For Mg5ZnO6 (C2/m), the task is to locate the biaxial strain in the (010) plane that gives a density of 4.180 g/cm³, with a tolerance of 0.008 g/cm³. The runs are done with rigid-ion Morse in LAMMPS. It is worth keeping in mind that the runs are limited to a fixed set of settings, namely -1.5, -0.75, 0, +0.75 and +1.5 %.

The search begins at 0 %, where the value is 4.144 g/cm³. Our current result is too low. We know from physics that stretching a crystal usually lowers its density. This points to -1.5 % as the next setting, and the calculation gives 4.226 g/cm³.

Drawing a straight line through the last two results, we expect the target near -0.66 %. We run the closest available setting, -0.75 %, and obtain 4.185 g/cm³. With this value inside the tolerance, the search is complete after three runs.